Matching a target elastic constant C13 within a set of crystals of space group P4/nmm

We search 9 crystals of space group P4/nmm for an elastic constant C13 of 146 GPa, within 5 GPa, and calculate the elastic constant C13 for one candidate at a time with PET-OMat-S in UPET. The table below lists the mean nearest-neighbour distance for each candidate, taken from earlier calculations.

| candidate | mean nearest-neighbour distance (Å) |
|---|---|
| NaEuInHg | 3.310 |
| CsLiBrCl | 2.725 |
| Cu3Mo2 | 2.582 |
| ZrCuPb2 | 2.911 |
| LaZn2GaAs | 2.685 |
| HfNbN | 2.192 |
| LiMgBi | 2.917 |
| ScInN2 | 2.252 |
| LiBeP | 2.341 |

Among crystals of space group P4/nmm, a larger mean nearest-neighbour distance mostly goes with a lower elastic constant C13, according to earlier results. This guides which candidate I pick next. Our first calculation treats LiBeP and gives an elastic constant C13 of 21 GPa. Since the last value is too low, the next candidate is HfNbN, with a smaller mean nearest-neighbour distance of 2.192 Å. We obtain 149 GPa. The result falls within the tolerance, so this is the crystal the search is after.